Among 11 crystals of the NiAs type, one with a lattice parameter a of 3.189 Å, within 0.050 Å, is to be found. Candidates are calculated one by one with rSCAN in VASP. For each candidate, the mean atomic mass is known in advance. It is listed here.

| candidate | mean atomic mass (u) |
|---|---|
| NiTe | 93.15 |
| PdTe | 117.01 |
| VN | 32.47 |
| NbN | 53.46 |
| ZnSe | 72.18 |
| NiSb | 90.23 |
| CrN | 33.00 |
| MgSe | 51.64 |
| ZrN | 52.62 |
| NiSe | 68.83 |
| NiS | 45.38 |

We can be guided by a trend seen before in crystals of the NiAs type: those with a higher mean atomic mass mostly have a larger lattice parameter a. The first candidate is NiSb, and its lattice parameter a comes out as 3.922 Å. Too high. We therefore choose ZrN, whose mean atomic mass is lower (52.62 u), and find 3.197 Å. This is the crystal we were looking for, so the search ends after two runs.